Which of 9 films that contain oxygen has a band gap of 0.33 eV, within 0.07 eV? We calculate the band gap for one candidate at a time, with PBE+D3 in CP2K 2026.2.

We already know the mean nearest-neighbour distance of every candidate from earlier calculations. Here they are.

```
candidate       crystal structure                    film  mean nearest-neighbour distance (Å)
AlNO4(001)                   P2_1                   7.9 Å                                1.401
Al2O3(100)                   C2/m                  17.4 Å                                1.794
GeO2(001)                I4_1/amd                   6.8 Å                                1.920
Mg2ZnHgO4(110)                  –  8 Å, Hg at the surface                                2.111
Bi2SO2(100)                I4/mmm                   5.7 Å                                2.407
MgCuO2(001)                     –  8 Å, Cu at the surface                                2.081
MgCdO2(001)                     –  8 Å, Cd at the surface                                2.094
SnO2(001)                  rutile                   4.8 Å                                2.001
TeO2(001)                P4_32_12                   5.6 Å                                1.960
```

Earlier results for films that contain oxygen show that those with a larger mean nearest-neighbour distance mostly have a smaller band gap. We use this to guide the choice. First we calculate TeO2(001). We get 0.82 eV. Too high. MgCuO2(001) has a larger mean nearest-neighbour distance, 2.081 Å. Its result is 0.00 eV. The linear estimate gives a mean nearest-neighbour distance of about 2.032 Å. Of the crystals left, SnO2(001) lies nearest, at 2.001 Å. We get 0.30 eV. This crystal fits the target of 0.33 eV. We end the search here.